We sought the biaxial strain in the (100) plane at which the density of Al2SiO5 (Pnma) reaches 3.13 g/cm³, within 0.01 g/cm³, using PBEsol calculations in VASP. Runs can be performed at -3, -1.5, 0, +1.5 and +3 %, and at no other setting.

We started at 0 % and obtained 3.21 g/cm³. So far the result is too high. It is known that stretching a crystal usually lowers its density. The search therefore moves to +1.5 %. There the value is 3.17 g/cm³. A straight line through the last two runs reaches the target at about +3.0 %. The nearest available setting is +3 %, which gave 3.13 g/cm³. This meets the tolerance. In total, the search required three runs.